### Search among crystals that contain yttrium for a crystal with a specified density of states near the Fermi level

To identify a crystal with a density of states near the Fermi level of 0.322 states/eV per atom (tolerance 0.040 states/eV per atom) among 15 crystals that contain yttrium, PBEsol calculations were run in FLEUR for one candidate at a time. Structural relaxation had been carried out beforehand with r2SCAN, and those structures were used without change.

The mean atomic mass was already known for every candidate and is listed below.

\begin{tabular}{lrr}
\hline
candidate & structure & mean atomic mass (u) \\
\hline
Y3ZrN4 & Cmmm & 52 \\
YP & CsCl type & 60 \\
Y2C & R-3m & 63 \\
Y6O & P-31m & 78 \\
YSc4N5 & I4/mmm & 34 \\
YAgSi & P-62m & 75 \\
YBi & CsCl type & 149 \\
Y3Zn2Pd & P4/mmm & 84 \\
YSb & NiAs type & 105 \\
YAgGe & P-62m & 90 \\
YSc2N3 & P-3m1 & 37 \\
YGa2 & P6/mmm & 76 \\
YAl3 & Cu3Au type & 42 \\
YSe & rock salt & 84 \\
YIn4N5 & I4/mmm & 62 \\
\hline
\end{tabular}

Among crystals that contain yttrium, earlier results showed that the density of states near the Fermi level was mostly higher where the mean atomic mass was higher, and candidates were chosen accordingly.

1. The first candidate was Y2C, for which the density of states near the Fermi level came out as 0.932 states/eV per atom.
2. The result was too high, so a crystal with a lower mean atomic mass was chosen next: YSc4N5, with a mean atomic mass of 34 u. It gave 0.026 states/eV per atom.
3. From the last two results, a straight line indicated a mean atomic mass of about 43 u. Of the crystals not yet calculated, YAl3 (42 u) was closest and gave 0.316 states/eV per atom.

With this result, the crystal that was looked for had been found.